The aim is to locate the biaxial strain in the (001) plane for which CuSn4 (Ccce) has an in-plane stress of -1.2 GPa, accurate to 0.2 GPa, and SIESTA 5.4.2 calculations at the RPBE level serve this purpose. Only the settings -2, -1, +1 and +2 % are accessible to the calculations, which restricts the comparison to these points.

A calculation at +1 % provides the starting value of 0.8 GPa. The result so far was too high, and since more stretching needs more tensile stress, the next run used -2 %, which gave -1.7 GPa. On a linear estimate the target lies at about -1.4 %, and at -1 %, the nearest setting available, one obtains -0.9 GPa. The search thus closed without success. Between the adjacent settings -2 % and -1 % the result passes through the target of -1.2 GPa, yet neither of them lies within the tolerance. The nearer is -1 %, which gives -0.9 GPa, and linear interpolation between the two results points to a setting of about -1.4 %.